### Locating a wanted maximum zone-centre phonon frequency without LO shift among crystals of space group C2/m

Calculations with SevenNet-0+D3(BJ) in SevenNet search 10 crystals of space group C2/m for a maximum zone-centre phonon frequency without LO shift of 646 cm⁻¹, within 20 cm⁻¹, one candidate at a time. The following table reports the bulk modulus of each candidate as known from earlier calculations.

| candidate | bulk modulus (GPa) |
|---|---|
| Sc5GaN6 | 220.03 |
| LuGaO3 | 133.98 |
| ZrHf4S10 | 45.36 |
| WSiGe2O8 | 216.11 |
| LiLa4GaO8 | 111.12 |
| Sb4Te3S3 | 33.71 |
| La2ScAlO6 | 164.20 |
| ScInO3 | 136.90 |
| Sr2HfSnO6 | 153.36 |
| Y2ScAlO6 | 170.86 |

The search draws on a trend among crystals of space group C2/m: in earlier results, those with a higher bulk modulus mostly show a higher maximum zone-centre phonon frequency without LO shift.

We begin with ZrHf4S10 and obtain 339 cm⁻¹.

The value lies below the target, and Sr2HfSnO6, with a higher bulk modulus of 153.36 GPa, comes next. The calculation yields 761 cm⁻¹.

A linear estimate calls for a bulk modulus of about 123.93 GPa. The nearest candidate still untried is LuGaO3, at 133.98 GPa, and its result is 702 cm⁻¹.

From the last two results, a linear estimate places the target at a bulk modulus of about 115.59 GPa. We choose LiLa4GaO8, whose bulk modulus of 111.12 GPa is nearest, and obtain 640 cm⁻¹.

This matches the target of 646 cm⁻¹, and the search stops after four runs.